The question here is what share of Ta replaced by Nb brings the volume per atom of TaNO (C2/m) to 13.86 Å³, to within 0.02 Å³. Calculations with MACE-MPA-0 in MACE answer it. The settings we could run are 0, 25, 75 and 100 %. Nothing in between was computed.

At 100 % the result is 14.16 Å³.

First run: an extreme setting, and the value is too high. There is nothing further out in that direction, so the search moves the other way. 25 % gives 13.92 Å³.

Drawing a straight line through the last two results puts the target near 6 %. I ran the nearest setting, 0 %, and got 13.86 Å³.

Close enough to the target of 13.86 Å³. Done after three runs.